To find the pressure at which LiZnF3 (Cmcm) attains a lattice parameter a of 2.97 Å, within 0.01 Å, we performed a series of MACE-MPA-0 calculations with MACE 0.3.16. Since runs are possible only at 0, 4, 8 and 16 GPa, the answer is restricted to these values.

An initial calculation at 8 GPa yields 2.86 Å.

It is known that pressure usually shortens the lattice parameters. As the current result was too low, this pointed to 4 GPa as the next setting, and the run there gave 2.90 Å.

Drawing a straight line through the last two points suggests that the target is reached at roughly -3.0 GPa. At the nearest available setting, 0 GPa, the calculation yields 2.97 Å.

The result is thus within the tolerance, and the search concluded after three runs in total.

The table below lists all of the runs described above in the order in which they were performed.

\begin{tabular}{lr}
\hline
pressure (GPa) & a (Å) \\
\hline
8 & 2.86 \\
4 & 2.90 \\
0 & 2.97 \\
\hline
\end{tabular}